The question was which of 14 films with (10-11) faces came to an ionisation energy of 4.4 eV, within 0.2 eV. Candidates were calculated one after the other with PBE in GPAW.

The table below records the band gap of the candidates, taken from earlier calculations.

```
candidate        crystal structure              film  band gap (eV)
Hf2P2S(10-11)                P-3m1             6.2 Å           0.46
GeO2(10-11)                 P3_221            10.5 Å           0.97
NaSbO3(10-11)                  R-3             4.5 Å           2.36
Al2O3(10-11)                  R-3c             6.0 Å           4.78
CaZn2Sb2(10-11)              P-3m1            10.4 Å           0.46
TiO2(10-11)                 P3_121             3.9 Å           2.63
In2S3(10-11)                  R-3c             5.5 Å           1.39
C(10-11)                  P6_3/mmc  16.4 Å, H-capped           2.09
In2O3(10-11)                  R-3c             4.6 Å           1.06
MgSiO3(10-11)                  R-3             7.9 Å           3.12
B6P(10-11)                    R-3m             9.5 Å           0.00
ZnSnO3(10-11)                  R-3             8.9 Å           1.27
Si(10-11)                      R-3  10.5 Å, H-capped           0.48
BaAg2S2(10-11)               P-3m1            13.5 Å           0.91
```

Guide for the choice: in earlier results for films with (10-11) faces, those with a larger band gap mostly also had a higher ionisation energy.

1. Run 1 was on Hf2P2S(10-11). The ionisation energy came to 3.8 eV.
2. Result too low. Moved to a larger band gap with GeO2(10-11) (0.97 eV): 7.6 eV.
3. From a straight line through the last two points, the target lay at a band gap of about 0.54 eV. Si(10-11), at 0.48 eV, was the closest match left, and it gave 4.4 eV.

The value fell within the tolerance, so the search ended with this crystal.